### Adjustment of the share of Sn replaced by Ca to reach a chosen volume per atom for SnSe (rock salt)

This workflow searches for the share of Sn replaced by Ca that brings the volume per atom of SnSe (rock salt) to 26.40 Å³ (tolerance 0.05 Å³). Each run is a PBEsol calculation in VASP. Only the settings 0, 25, 50, 75 and 100 % are available for runs in this workflow.

The first run, at 75 %, gives 25.66 Å³.

This is too low, and one run does not show which way to go, so a second run is made at 25 %. It gives 26.22 Å³.

Drawing a straight line through the two most recent points suggests about 9 %. The closest setting that can be used is 0 %, yielding 26.41 Å³.

This lies within the tolerance, so the search ends.